The target is a band gap of 4.139 eV, within 0.200 eV. The candidates are 13 crystals that contain oxygen. Each run uses r2SCAN in VASP 6.6.1 on one candidate. The structures used here come from an earlier relaxation with LDA. The table below lists the known mean atomic mass of each candidate.

| candidate | structure | mean atomic mass (u) |
|---|---|---|
| Li2SeO3 | Cc | 23.5 |
| CaMg3O8 | R-3 | 20.1 |
| TaPb2BiO6 | P4/mmm | 90.0 |
| HfTiVO6 | P3m1 | 41.5 |
| SrCaTi2O6 | P4/mmm | 31.9 |
| Cs4WSeO6 | P3 | 74.2 |
| LaH3O3 | P6_3/m | 27.1 |
| NbWO4 | I-4m2 | 56.8 |
| SrCaTi4Sn2O12 | I4/mmm | 37.4 |
| MgSn2O5 | Cmcm | 42.7 |
| MgTiBi2O6 | R3 | 58.6 |
| BaPbO3 | cubic perovskite | 78.5 |
| MgCd3Pb2O8 | R-3m | 64.6 |

Among crystals that contain oxygen, a higher mean atomic mass mostly goes with a smaller band gap. The search uses this to pick candidates.

The first candidate is MgSn2O5. Its band gap comes out as 2.718 eV. The value is below the target. The next candidate should have a lower mean atomic mass. Li2SeO3 has 23.5 u, and it gives 4.085 eV. The tolerance is met. The search ends after two runs.